## Going through crystals that contain boron for one with the wanted volume per atom

We want a crystal with a volume per atom of 10.8 Å³, within 0.4 Å³, from a list of 9 crystals that contain boron. Method: r2SCAN, program: VASP, one candidate per run. The mean atomic mass of each candidate is already known:

| candidate | structure | mean atomic mass (u) |
|---|---|---|
| Sc3B5As8 | Pm | 49.3 |
| Ga2BP3 | I-4m2 | 40.5 |
| B2PN | Pmc2_1 | 16.7 |
| YScBN3 | P3m1 | 31.1 |
| B5Sb2P3 | R3m | 39.0 |
| Al2BAs3 | Imm2 | 48.3 |
| In3B2As3P2 | R3m | 65.3 |
| Al3B5As8 | Pm | 45.9 |
| In5BN6 | P3m1 | 55.7 |

Among crystals that contain boron, a higher mean atomic mass mostly goes with a larger volume per atom in earlier results. We use that to guide the choice. Run 1 is Ga2BP3, and the volume per atom comes out as 17.1 Å³. The last result is above the target, so the search moves to a lower mean atomic mass. B2PN, with 16.7 u, gives 8.7 Å³. Below target. Next is YScBN3, with a higher mean atomic mass (31.1 u). Result: 10.5 Å³. This is the crystal we were looking for, found after three runs.